**Which of the crystals that contain boron has the wanted elastic constant C11**

The elastic constant C11 is to be 130.17 GPa, within 10.00 GPa, for one of 14 crystals that contain boron. Candidates are calculated singly with PBE, using the unnamed plane-wave code.

From earlier calculations, the mean nearest-neighbour distances of the candidates are as follows.

| candidate | structure | mean nearest-neighbour distance (Å) |
|---|---|---|
| Y2ScBN4 | I4/mmm | 1.96 |
| InBP2 | P3m1 | 2.14 |
| B2PN | P-4m2 | 1.74 |
| YB6 | Pm-3m | 1.83 |
| LaB5C | P4mm | 1.81 |
| AlBAsN | P3m1 | 1.80 |
| YIn2BN4 | I4/mmm | 1.88 |
| MgB2 | P6/mmm | 2.02 |
| AlBP2 | P3m1 | 2.09 |
| B2PN | P3m1 | 1.70 |
| Al3BN4 | P-43m | 1.75 |
| InBSbAs | R3m | 2.32 |
| BSbP2 | P3m1 | 2.17 |
| GdB6 | Pm-3m | 1.84 |

Among crystals that contain boron, a larger mean nearest-neighbour distance has mostly gone with a lower elastic constant C11 in earlier results, and we use this to choose.

First, Al3BN4: 342.77 GPa. The result is too high, so a crystal with a larger mean nearest-neighbour distance comes next: MgB2, with a mean nearest-neighbour distance of 2.02 Å. It gives 422.84 GPa. Contrary to the rule of thumb, MgB2 took the result further from the target. The mean nearest-neighbour distance alone does not decide the matter, and we go on. Since the value exceeds the target, we choose a larger mean nearest-neighbour distance: InBSbAs (2.32 Å), which gives 127.36 GPa. This is the crystal we were looking for, so the search ends here.